This search determines the biaxial strain in the (0001) plane that gives Na2MgSn (P6_3/mmc) a strain normal to the plane of 1.016 % within 0.090 %. Each run is a PBEsol calculation in VASP. No runs can be made at settings other than -3, -1.5, +1.5 and +3 %.

At +3 %, the first calculation gives -0.771 %.

The last result is too low. Given that a crystal that is stretched in a plane usually gets thinner across it, the search moves to +1.5 %. This setting yields -0.453 %.

The previous step did not go far enough, so -1.5 % is tried next, with the result 0.501 %.

A straight line through the last two runs reaches the target at about -3.1 %. The nearest available setting is -3 %, which gives 1.065 %.

This meets the target within the tolerance. The search ends after four runs.

The following table gives every run described above, in chronological order.

| strain (%) | normal strain (%) |
|---|---|
| 3 | -0.771 |
| 1.5 | -0.453 |
| -1.5 | 0.501 |
| -3 | 1.065 |